### The minimum direct gap of BP (zinc blende) as a function of strain along [110] under uniaxial stress

Our task is to find the strain along [110] under uniaxial stress that brings the minimum direct gap of BP (zinc blende) to 3.13 eV, within 0.01 eV. Each trial is a calculation with PBEsol, run in VASP 6.6.1. Not every setting can be computed. The runs are limited to -1.5, -1, -0.5 and 0 %.

The first run, at 0 %, gives 3.37 eV. The first setting tried was the outermost one available. The value it produced was too high. Only one direction is left open. The next run uses -1 % and returns 3.21 eV.

Following the straight line through the last two runs leads to about -1.50 %. So the next run is at -1.5 %, which yields 3.13 eV. That value is near enough to the target, so we stop after three runs.